Which of 11 crystals that contain chromium has a formation energy of −0.360 eV/atom, to within 0.070 eV/atom, is determined by calculating one candidate after another with PBEsol in ABINIT 10.8.3.

Known values of the mean atomic mass are collected for every candidate in the table below.

```
candidate  structure  mean atomic mass (u)
K3Cr2CuO8      P-3m1                    29
Cr2GeC      P6_3/mmc                    47
LaCrGe3     P6_3/mmc                    82
K3Cr2AgO8      P-3m1                    33
NbCrMo2C2       P3m1                    60
Na2CrO4         Cmcm                    23
CrAgTeSe         R3m                    92
CrMoN2        P4/mmm                    44
Cr2AlC      P6_3/mmc                    36
Li2CrO4         Cmcm                    19
Ta2CrC3         Immm                    75
```

Among crystals that contain chromium, earlier results indicate that the formation energy is mostly higher where the mean atomic mass is higher. This trend was used in selecting candidates.

A first calculation is performed for NbCrMo2C2 and yields a formation energy of −0.208 eV/atom. As the value exceeds the target, a candidate with a lower mean atomic mass is chosen, namely Cr2GeC (47 u), which yields −0.159 eV/atom. The result for Cr2GeC departs from the target despite the rule of thumb. Since the mean atomic mass is evidently not all that matters, the search is continued with the remaining candidates. Since the value is too high, the search moves to a lower mean atomic mass. For CrMoN2, with 44 u, −0.407 eV/atom is obtained. This crystal is thus the one sought, and no further candidates were calculated. In total, three runs were made.